The search covers 8 rhenium-doped crystals, looking for a substitution energy of 2.23 eV within 0.09 eV, and each candidate is calculated individually with r2SCAN in VASP.

The candidates and their distances to the site's neighbours, as obtained in earlier calculations, are as follows:

```
candidate	crystal structure	defect	mean distance to neighbours (Å)
MoP	WC type	Re-doped, cell of 36 atoms	2.4467
SrCaOsH6	F-43m	Re-doped, cell of 36 atoms	1.7750
Cu2ZnSnSe4	I-42m	Re-doped, cell of 40 atoms	2.3935
InAs	zinc blende	Re-doped, cell of 32 atoms	2.4065
CoWP	Pnma	Re-doped, cell of 24 atoms	2.7410
Mo	bcc	Re-doped, cell of 32 atoms	2.7269
W	bcc	Re-doped, cell of 32 atoms	2.7407
Ni	fcc	Re-doped, cell of 27 atoms	2.4746
```

Since earlier results for rhenium-doped crystals show that a larger distance to the site's neighbours mostly comes with a lower substitution energy, that relation is used to decide which candidate to try. For the first candidate, Re-doped Mo, the calculated substitution energy is 0.02 eV. That is too low, so the next candidate should have a distance to the site's neighbours that is smaller: Re-doped Cu2ZnSnSe4, with 2.3935 Å. It gives 2.30 eV. That matches the target of 2.23 eV, and the search ends after two runs.